# Finding the share of Si replaced by Ta at which SiGe (zinc blende) reaches a chosen density of states near the Fermi level

This part asks at which share of Si replaced by Ta the density of states near the Fermi level of SiGe (zinc blende) comes to 0.711 states/eV per atom, with a tolerance of 0.002 states/eV per atom. To answer this, calculations were run with r2SCAN in GPAW. It should be kept in mind that runs are possible only at 25, 50, 75 and 100 %.

The search starts at 100 %, where the result is 0.718 states/eV per atom. Since the first result was too high and it came from the setting at the very end of the range, the search had to move in the only direction left. This led to 50 %, which gave 0.690 states/eV per atom.

The results at 50 % and 100 % are on either side of the target. The next run is therefore at 75 %, between them, and gives 0.712 states/eV per atom. This result is close enough to the target of 0.711 states/eV per atom, and the search stops after three runs.